Pressure as a route to a target density in CdAu3 (Cu3Au type)

Calculations with vdW-DF-C09 in SIESTA 5.4.2 are used to find the pressure at which CdAu3 (Cu3Au type) has a density of 17.60 g/cm³. A deviation of up to 0.06 g/cm³ is accepted. The search is limited to the settings 0, 3, 6 and 12 GPa, since runs are possible there and nowhere else.

The search starts at 6 GPa. The result is 17.04 g/cm³.

So far the result is too low. It is known that pressure raises the density. This points to 12 GPa as the next setting, which gives 17.57 g/cm³.

This result is close enough to the target, so no further run is needed.